Data for TaB2 (P6/mmm): mean nearest-neighbour distance against strain along [11-20] under uniaxial stress

Calculations with PET-MAD-S 1.6 in UPET were used to determine the strain along [11-20] under uniaxial stress at which the mean nearest-neighbour distance of TaB2 (P6/mmm) reaches 1.9865 Å, within 0.0007 Å. No settings other than 0, +1.2, +2.4 and +3.6 % were considered in the calculations.

A first run is made at 0 %. It gives 1.9995 Å. The extreme setting used first gave too high a value. Consequently, only the settings on one side were left to be tried, and the run with +1.2 % followed, yielding 1.9952 Å. By a linear estimate from the last two runs, the target lies at about +3.6 %. The run is made at the nearest available setting, +3.6 %, and gives 1.9861 Å. The target 1.9865 Å is thereby reached within the tolerance, and no further runs were made.